One candidate at a time, SevenNet-0 calculations in SevenNet 0.13.0 are used to find which of 14 crystals that contain tungsten reaches a mean nearest-neighbour distance of 2.369 Å, to within 0.030 Å.

Known mean atomic masses of the candidates:

```
candidate	mean atomic mass (u)
CrW2MoN4 (P3m1)	71.5
ReWB (Fmmm)	127.0
TaW2Si6 (Fmmm)	79.7
VW7N8 (P3m1)	90.6
AlWB3 (Cm)	48.7
Ta2VW3 (Cmmm)	160.7
Ag3W (Cu3Au type)	126.9
WN (NiAs type)	98.9
Al5CuWMo (P4/mmm)	59.8
Nb2VW3 (Cmmm)	131.4
WMo2N3 (P-6m2)	69.6
W2SO9 (Cmmm)	45.3
WTeO6 (P4/mmm)	50.9
Ti2V2WMo (C2/m)	79.6
```

Among crystals that contain tungsten, earlier results indicate that a higher mean atomic mass mostly goes with a larger mean nearest-neighbour distance. The choice of candidates was guided by this.

Starting with WTeO6, a mean nearest-neighbour distance of 1.917 Å is obtained. Below target, hence a candidate with a higher mean atomic mass: WN (mean atomic mass 98.9 u) gives 2.201 Å. The target corresponds, by a straight line through the two latest results, to a mean atomic mass of about 127.3 u. ReWB is closest at 127.0 u. It gives 2.371 Å. This matches the target within the tolerance, and the search ends with this crystal.